Among 10 crystals that contain copper, one with a transverse speed of sound of 2.03 km/s, within 0.05 km/s, is sought. The transverse speed of sound is calculated for one candidate at a time at the PET-OMAD-S level with UPET.

For each candidate, the volume per atom obtained in earlier calculations is summarised in the table below.

```
candidate           volume per atom (Å³)
Cu2IN (C2)                         19.30
GaCuSe2 (I-42d)                    21.48
Cu5AuSn4Bi2 (Cm)                   19.83
Al2Cu (I4/mcm)                     14.46
Mg3CuAg4 (C222)                    16.60
CuRh3 (Cu3Au type)                 13.07
CuAgRu (I4mm)                      13.79
NiCu3 (Cu3Au type)                 11.02
YCuAsP (P4/nmm)                    17.18
GaCuS2 (I-42d)                     18.27
```

Earlier results for crystals that contain copper show that a larger volume per atom mostly goes with a lower transverse speed of sound, and this trend is used to guide the choice of candidates.

1. For Cu2IN, chosen as the starting candidate, the transverse speed of sound is found to be 1.45 km/s.
2. The value falls short of the target, so a candidate with a smaller volume per atom is chosen. For Mg3CuAg4 (16.60 Å³), 2.00 km/s is obtained.

With this value, the target of 2.03 km/s is reached, and this crystal was taken as the answer after two runs.